The task is to find the biaxial strain in the (001) plane at which In2AsN (Pmn2_1) has a volume per atom of 22.21 Å³, within 0.07 Å³. For this, calculations are made with PW91 in VASP. Runs are restricted to a fixed set of settings, namely 0, +1.2, +2.4 and +3.6 %.

To begin with, a calculation is made at 0 %. It gives 21.79 Å³. So far the result is too low. It is known that stretching a crystal usually gives it more volume. Accordingly, +1.2 % is tried next, and 22.08 Å³ is obtained.

The last step went in the right direction but not far enough. The next run is therefore made further on, at +2.4 %, and gives 22.41 Å³. For the target of 22.21 Å³, the two neighbouring settings +1.2 % and +2.4 % bracket the value, but each misses it by more than the tolerance. The closest result is therefore taken: 22.08 Å³, obtained with +1.2 %. A linear estimate places the target at about +1.7 %.

For reference, every run made so far is given below, in order.

```
strain (%)  volume per atom (Å³)
0                          21.79
1.2                        22.08
2.4                        22.41
```